On the biaxial strain in the (0001) plane required for a prescribed volume per atom of Mo4Te3Se5 (P3m1)

This section determines the biaxial strain in the (0001) plane at which the volume per atom of Mo4Te3Se5 (P3m1) equals 21.99 Å³ to within 0.06 Å³, using PBE+D3(BJ) calculations in GPAW 26.7.0. Calculations can be carried out only at 0, +1.2, +2.4 and +3.6 %.

A first calculation at 0 % gives 21.17 Å³.

The current value is too low. It is known that stretching a crystal usually gives it more volume. The search therefore moves to +2.4 %, which yields 21.98 Å³.

With this result inside the tolerance, the search ends.